For AlNi (CsCl type), the question is which share of Ni replaced by Ag gives a volume per atom of 16.424 Å³, with a tolerance of 0.300 Å³. The runs use GAM in VASP 6.6.1. Calculations are available only at 0, 25, 50, 87.5 and 100 %.

The search begins at 0 %, which gives 12.032 Å³. The search began at the end of the range of settings, where the result came out too low. This leaves settings on one side only. With 25 % the calculation gives 13.219 Å³. By a linear estimate from the last two runs, the target lies at about 93 %. The closest setting that can be used is 87.5 %, and it gives 16.299 Å³. The result is within the tolerance, and with that the search is complete after three runs.